### Target maximum atomic spin moment for Mn3SnN (R-3m): a search over biaxial strain in the (0001) plane

Here the biaxial strain in the (0001) plane is varied until the calculated maximum atomic spin moment of Mn3SnN (R-3m) lies within 0.007 μB of 2.990 μB. All runs use r2SCAN in the unnamed plane-wave code. A prior relaxation with PBE provided the crystal structures on which these calculations are based. No runs can be made between the listed settings, which are 0, +0.8, +1.6 and +2.4 %.

The search begins at +2.4 %, where the calculation gives 3.030 μB. With the starting setting at the edge of what is available and its result above the target, the search can only proceed in one direction. It moves to +1.6 %, where the calculation returns 2.986 μB. This meets the target within the allowed tolerance, and the search ends with two runs in total. Interpolation between the runs gives about +1.673 % as the setting for exactly 2.990 μB.